Target for Zr2HfTiO8 (C222): an energy of the first bright exciton of 4.60 eV, within 0.04 eV. I change the biaxial strain in the (010) plane and calculate each setting with G0W0+BSE in VASP. I used structures relaxed beforehand with PBEsol. I can only run the calculations at -3, -1.5, 0 and +1.5 %.

The first run, at -3 %, gives 4.72 eV.

My starting point was already at the end of the range, and the result there was too high. That leaves only one direction to go, so the next run was -1.5 %, which gave 4.51 eV.

I have to stop without a match. The target of 4.60 eV falls between the results for -3 % and -1.5 %, and no setting lies between those two. Neither result is close enough. -1.5 % comes nearest, at 4.51 eV. Interpolating linearly, the target would be reached at about -2.1 %.